Using PBE in SIESTA, we vary the thickness of a film with (001) faces for SiO2 (P4_12_12) until its minimum direct gap comes to 3.58 eV, within 0.02 eV. All calculations start from structures relaxed with LDA. Runs are possible only at the following settings: 5.2, 6.9, 8.6 and 10.3 Å.

Starting at 10.3 Å, we get 4.02 eV.

An extreme setting was used first, and the result was too high. The remaining candidates all lie on one side of it. Next is 8.6 Å, with a result of 3.96 eV.

We are closer, but not there yet. Going further, to 5.2 Å, gives 3.58 eV.

That is close enough to the target of 3.58 eV, and the search stops.